The aim was a Fermi velocity of 11.73 ×10⁵ m/s for InAg3 (Cu3Au type), with a tolerance of 0.01 ×10⁵ m/s, reached by varying the strain along [001] under uniaxial stress. All runs were done in Elk at the PBE level. Runs were available for 0, +1, +2 and +3 %, and only for these.

Starting at 0 %, the calculation returned 11.80 ×10⁵ m/s. The first run used a setting at one end of the range and gave a value that was too high. The search therefore moved to the only side left and tried +1 %, which gave 11.77 ×10⁵ m/s. A linear estimate from the last two runs put the target at about +2.3 %. The run was made at +2 %, the closest setting available, and gave 11.72 ×10⁵ m/s. With this the target of 11.73 ×10⁵ m/s was met within the tolerance, and the search stopped.